## Screening films that contain germanium for a chosen ionisation energy

Among 10 films that contain germanium, one with an ionisation energy of 4.8 eV is sought. The tolerance is 0.1 eV. Candidates are calculated one after another with PBE+D3(BJ) in VASP. A prior relaxation with PBEsol provided the structures for these calculations.

The table shows the band gap for each candidate. These values were obtained in earlier calculations.

```
candidate       crystal structure                     film  band gap (eV)
Si2GeC(100)                Pmn2_1                    8.5 Å          0.338
GeO2(100)                  rutile                   13.3 Å          2.035
ZnGeAs2(11-20)                R3m                    8.0 Å          0.225
Mg2Ge3O8(100)                   –  10 Å, Mg at the surface          3.199
GeSn(110)             zinc blende         10.8 Å, H-capped          0.524
MgZnGe3O8(100)                  –  10 Å, Zn at the surface          3.135
SiGe2Sn(100)               Pmn2_1         10.3 Å, H-capped          0.923
MgGe3SnO8(100)                  –  10 Å, Sn at the surface          3.391
SiGeAs2O(010)                  Cc                   12.7 Å          0.870
Si2GeN4(010)               P2_1/m                    5.9 Å          1.695
```

The choice of candidates is guided by earlier results. For films that contain germanium, those with a larger band gap mostly have a higher ionisation energy.

A first calculation for Mg2Ge3O8(100) yields an ionisation energy of 5.5 eV. This is above the target. The next crystal is GeO2(100), whose band gap of 2.035 eV is smaller. It gives 8.3 eV. The result for GeO2(100) moved away from the target, against the rule of thumb. So the band gap is not all that counts. The search goes on. To lower the result, we selected ZnGeAs2(11-20), whose band gap of 0.225 eV was smaller, and obtained 4.8 eV. The result matches the target of 4.8 eV within the tolerance. The search ends with this crystal.